# Searching films with (100) faces for a chosen work function

We have 11 films with (100) faces and want one with a work function of 4.131 eV, within 0.090 eV. The work function is calculated for one candidate at a time, with PBE using GPAW.

Each candidate's mean nearest-neighbour distance has been calculated before, and the values are summarised below.

```
candidate       crystal structure                    film  mean nearest-neighbour distance (Å)
VW(100)                      Cmmm                   7.7 Å                               2.5723
NiPdGe2(100)               Pmn2_1                   3.6 Å                               2.4756
SrCaGe(100)                  Pnma                   8.2 Å                               3.1369
CoPtSiGe(100)                P2_1                  14.4 Å                               2.3784
MnGaNi2(100)               I4/mmm                   3.8 Å                               2.4473
Mg3Zn5Al2(100)                  –  8 Å, Al at the surface                               2.6759
ZnAuGe2(100)               Pmn2_1                   4.0 Å                               2.5646
CoPtW2P2(100)              Pmn2_1                   5.9 Å                               2.3172
WMoSi2Ge2(100)                  –  8 Å, Ge at the surface                               2.6247
Ca2As(100)                 I4/mmm                   9.2 Å                               2.9689
Fe2As(100)                 P4/nmm                   3.7 Å                               2.4052
```

In earlier results for films with (100) faces, the mean nearest-neighbour distance and the work function have mostly moved in opposite directions, so that a larger mean nearest-neighbour distance usually means a smaller work function. We follow this pattern when choosing the next candidate.

1. We begin with MnGaNi2(100). Its work function comes out as 4.269 eV.
2. Too high. NiPdGe2(100), with a larger mean nearest-neighbour distance of 2.4756 Å, comes next. It yields 4.790 eV.
3. Here the result for NiPdGe2(100) went the wrong way, against what the rule of thumb suggests. The mean nearest-neighbour distance is therefore not all that counts. We continue with the search. Since the value exceeds the target, the next candidate should have a larger mean nearest-neighbour distance. The choice falls on Mg3Zn5Al2(100) (2.6759 Å), which gives 4.170 eV.

This matches the target within the tolerance, so this crystal is the one we were looking for.